The aim is to find the shear strain between [110] and [001] at which SiC (zinc blende) has a mean nearest-neighbour distance of 1.8863 Å, within 0.0006 Å. Each run is a PET-OMat-S calculation in UPET. Runs can only be done at 0, +0.75, +1.5 and +2.25 %.

A first run at 0 % gives 1.8948 Å. An end setting was tried first, and the value it gave lies above the target. The remaining candidates are therefore all on one side. +0.75 % is next and yields 1.8907 Å. A linear estimate from the last two runs points to about +1.55 %. The closest setting on offer is +1.5 %. It gives 1.8866 Å. That meets the target within the tolerance, so the search finishes with three runs.

The following table gives each run in sequence, from first to last.

| strain (%) | mean nearest-neighbour distance (Å) |
|---|---|
| 0 | 1.8948 |
| 0.75 | 1.8907 |
| 1.5 | 1.8866 |